Finding the share of Si replaced by Al that gives HfTiSi4 (Amm2) a chosen lattice parameter a

The goal is to find the share of Si replaced by Al that gives HfTiSi4 (Amm2) a lattice parameter a of 3.625 Å, within 0.002 Å. Calculations with PBE in VASP 6.6.1 are used for this. We were limited to runs at 0, 5, 12.5 and 25 %.

The first run, at 25 %, gives 3.655 Å. A value above the target at the end of the range leaves only one direction open. The run with 12.5 % comes next and gives 3.640 Å. The direction of the last step was correct. It was just too small. A run further on, at 5 %, gives 3.624 Å. This is within the tolerance. The search is complete. Between the runs, an interpolation puts exactly 3.625 Å at about 5.47 %.

The next table summarizes the runs. Each row is one run, in the order it was made.

| share replaced (%) | a (Å) |
|---|---|
| 25 | 3.655 |
| 12.5 | 3.640 |
| 5 | 3.624 |